Selecting a crystal with a target transverse speed of sound from crystals of space group Pm-3m

The aim is to identify, among 11 crystals of space group Pm-3m, one with a transverse speed of sound of 3.30 km/s within 0.10 km/s, and to this end the candidates are calculated one at a time with MACE-MPA-0 in MACE 0.3.16.

The table below lists the candidates together with their mean atomic mass, which is already known.

```
candidate  mean atomic mass (u)
Ti3InC                     54.1
CaNi3C                     45.6
Ba3GeS4                    76.6
Cr3GaN                     47.9
MgPb3S4                    96.8
Ca3MnO4                    29.9
Hf3NbO8                    63.0
Ba3PbO                    127.0
Sc3InN4                    38.2
ZnNi3C                     50.7
Sc3AlN                     35.2
```

The choice of candidates is guided by earlier results for crystals of space group Pm-3m, in which the transverse speed of sound is mostly lower where the mean atomic mass is higher. The first candidate is Ba3PbO, and its transverse speed of sound is calculated to be 1.80 km/s. Since this is too low, a crystal with a lower mean atomic mass is taken next: MgPb3S4, with a mean atomic mass of 96.8 u, which gives 2.01 km/s. Because the value is below the target, Hf3NbO8 is tried next, since its mean atomic mass of 63.0 u is lower. It returns 3.29 km/s. This crystal thus meets the target of 3.30 km/s, which concludes the search.